Controlling the maximum zone-centre phonon frequency without LO shift of CaAlSi (P-6m2) with the biaxial strain in the (0001) plane

Our aim is a maximum zone-centre phonon frequency without LO shift of 423.6 cm⁻¹ for CaAlSi (P-6m2), within 1.0 cm⁻¹, by choosing the biaxial strain in the (0001) plane. We find the right setting through PBE calculations done with VASP. Calculations can be run only at the settings 0, +0.5, +1 and +1.5 %.

A first run at 0 % gives a value of 443.9 cm⁻¹.

Too high at the first, end-of-range setting. That leaves settings on one side only. The next, +1 %, gives 424.1 cm⁻¹. This is within the tolerance, so the search ends here.